Which of the indium vacancies reaches a target defect formation energy

The question is which of 10 indium vacancies has a defect formation energy of 4.59 eV, to within 0.20 eV. We answer it with r2SCAN+rVV10 calculations in the unnamed code, one candidate at a time. The following table gives the maximum shift of a host atom of each candidate as obtained in earlier calculations.

| candidate | crystal structure | defect | max. shift of a host atom (Å) |
|---|---|---|---|
| Al2GaInN4 | P-42m | In vacancy, cell of 31 atoms | 0.049 |
| AlIn3P3N | Amm2 | In vacancy (next to 2 N and 2 P), cell of 31 atoms | 0.588 |
| GaInTeSe | – | In vacancy, sheet, cell of 35 atoms | 1.523 |
| GaInCu2O4 | Pmma | In vacancy, cell of 31 atoms | 0.146 |
| Sc2InN3 | P-3m1 | In vacancy, cell of 47 atoms | 0.111 |
| Sc3Al3GaIn4BN12 | P3 | In vacancy (site 3 of 4), cell of 23 atoms | 0.135 |
| InBP2 | R3m | In vacancy, cell of 27 atoms | 0.579 |
| Al3GaIn2As6 | C2/m | In vacancy, cell of 35 atoms | 0.596 |
| ScInO3 | R32 | In vacancy, cell of 39 atoms | 0.253 |
| YScInN3 | P3m1 | In vacancy (site 2 of 2), cell of 35 atoms | 0.138 |

In earlier results for indium vacancies, the defect formation energy is mostly lower where the maximum shift of a host atom is larger. This guides which candidate we examine next.

We start with the In vacancy in GaInTeSe, whose defect formation energy comes out at 2.55 eV.

Since the result is too low, the next candidate has a smaller maximum shift of a host atom. For the In vacancy in Al3GaIn2As6 (0.596 Å), we obtain 1.17 eV.

The result for the In vacancy in Al3GaIn2As6 moves away from the target, against the rule of thumb, so maximum shift of a host atom alone does not determine the outcome. We continue the search. To bring the value up, we select the In vacancy in Al2GaInN4, whose maximum shift of a host atom of 0.049 Å is smaller, and obtain 5.92 eV.

The straight line through the last two results meets the target at a maximum shift of a host atom of about 0.202 Å, so the In vacancy in ScInO3, with 0.253 Å, comes next. It gives 9.19 eV.

For the In vacancy in ScInO3, the value departs from the target instead of approaching it, so maximum shift of a host atom only partly guides the choice. We proceed with further candidates. To bring the value down, we select the In vacancy in AlIn3P3N, whose maximum shift of a host atom of 0.588 Å is larger, and obtain 4.63 eV.

This crystal is the one sought, and the search ends.